The mean nearest-neighbour distance across crystals of space group P3m1: a search for one value

Among 10 crystals of space group P3m1, we look for one with a mean nearest-neighbour distance of 2.4138 Å, within 0.0100 Å. We calculate candidates one by one with PBE in VASP 6.6.1. For each candidate, the table gives the known mean atomic mass.

\begin{tabular}{lr}
\hline
candidate & mean atomic mass (u) \\
\hline
TaCrMoC3 & 61 \\
Zn2HgSeS2 & 79 \\
Cu3Se2S & 63 \\
La5ScO9 & 59 \\
HfTi3O8 & 38 \\
Al5Ga3As8 & 59 \\
Zn5CdTeS5 & 61 \\
AlBSb2 & 70 \\
AlGaBSb3 & 79 \\
MnNiO2 & 36 \\
\hline
\end{tabular}

The choice follows a trend seen in earlier results for crystals of space group P3m1. Those with a higher mean atomic mass mostly have a larger mean nearest-neighbour distance.

We start with La5ScO9, whose mean nearest-neighbour distance comes out at 2.3557 Å.

The value is too low. Next comes TaCrMoC3, whose mean atomic mass of 61 u is higher, and it gives 2.1473 Å.

TaCrMoC3 goes the wrong way. The rule of thumb fails here, and other factors besides the mean atomic mass matter. Since the value lies below the target, we move to a higher mean atomic mass and take Zn2HgSeS2, at 79 u. It yields 2.4413 Å.

Too high. A lower mean atomic mass should help, so we try AlBSb2 (70 u) and get 2.4124 Å.

So this is the crystal we want. The search takes four runs in total.